## Isotropic strain needed for a given shortest interatomic distance in InSb (zinc blende)

Which isotropic strain gives InSb (zinc blende) a shortest interatomic distance of 2.750 Å, within 0.006 Å? Runs with LDA in the unnamed code settle it. Runs are possible only at the following settings: -3, -2.5, -2, -1.5, -1, -0.5, 0, +0.5, +1, +1.5, +2, +2.5 and +3 %.

The first run, at 0 %, gives 2.793 Å.

So far the result is too high. Because stretching the lattice lengthens the bonds, the search moves to -2 %, which gives 2.737 Å.

A linear estimate from the last two runs puts the target near -1.54 %. The closest setting, -1.5 %, gives 2.751 Å.

Close enough to the target. Search finished after three runs.